Here I looked for the strain along [1-100] under uniaxial stress that gives CaMg2Sb2 (P-3m1) a minimum direct gap of 2.02 eV, allowing a deviation of 0.01 eV. All runs used G0W0@PBE in VASP. Before these calculations, the structures were relaxed with PBE, which is a different method from the one used for the values here. Since the calculations can only be done at -1.2, 0, +1.2 and +2.4 %, the question really comes down to which of these settings gets closest.

I started at +2.4 %, which gives 1.83 eV. Starting at an extreme setting has a useful consequence here: the value was too low, so every remaining candidate lies on the same side. The next run used +1.2 % and returned 1.92 eV. Drawing a straight line through the last two results puts the target at roughly -0.1 %. The closest setting I could use is 0 %, and it gives 2.02 eV. This result is within the tolerance, which ends the search.